At what strain along [0001] under uniaxial stress does the volume per atom of Si7SnC8 (P3m1) reach 10.745 Å³, within 0.010 Å³? To be settled by PBEsol calculations in VASP. Possible settings for the runs: -3, -2, -1 and 0 % only.

At 0 % the result is 11.000 Å³.
As the value is too high and stretching a crystal usually gives it more volume, the search moves to −1 %. This gives 10.915 Å³.
Drawing a straight line through the last two points puts the target near −3.0 %. The closest setting on offer is −3 %. Result: 10.749 Å³.
Inside the tolerance, so search finished. Total: three runs.